CsAgF3 (I4/mcm): matching a target volume per atom by varying the biaxial strain in the (001) plane

The task was to set the biaxial strain in the (001) plane so that CsAgF3 (I4/mcm) had a volume per atom of 19.8 Å³, within 0.1 Å³. Calculations with PBE in GPAW answered it. We could run the calculations at 0, +1.5, +3 and +4.5 % and at no other settings.

First we tried +1.5 %. That gave 19.4 Å³. The current value was too low. The next step followed from the fact that stretching a crystal usually gives it more volume. We chose +4.5 %. It gave 20.3 Å³. We drew a straight line through the last two results. It hit the target near +2.8 %. We ran the closest setting, +3 %, and got 19.8 Å³. The result was close enough to the target of 19.8 Å³. The search ended after three runs.

All runs described above are collected here, in the order in which they were done.

| strain (%) | volume per atom (Å³) |
|---|---|
| 1.5 | 19.4 |
| 4.5 | 20.3 |
| 3 | 19.8 |